We want to find, among 9 crystals of space group C2/m, one with a density of 9.7 g/cm³ give or take 0.2 g/cm³. Each candidate is calculated in turn using UPET 0.3.1 with PET-OMAD-S. For every candidate the mean atomic mass is known in advance, as shown here.

\begin{tabular}{lr}
\hline
candidate & mean atomic mass (u) \\
\hline
Si3C & 24 \\
Na6ZnSn2 & 49 \\
Ti5Te2Se2 & 72 \\
Sc5In2N7 & 39 \\
Ru3Sb4 & 113 \\
Y6ScInN8 & 50 \\
Pb6Te5Se & 163 \\
AlGa2Cu3O6 & 38 \\
In4Au & 131 \\
\hline
\end{tabular}

Among crystals of space group C2/m, a higher mean atomic mass has mostly gone with a higher density in earlier results, and the search uses this to choose candidates.

1. To begin, we calculate AlGa2Cu3O6 and obtain 5.9 g/cm³.
2. Too low, so we pick a candidate with a higher mean atomic mass. Ru3Sb4 has 113 u and gives 9.6 g/cm³.

This is the crystal we were looking for, and the search ends here.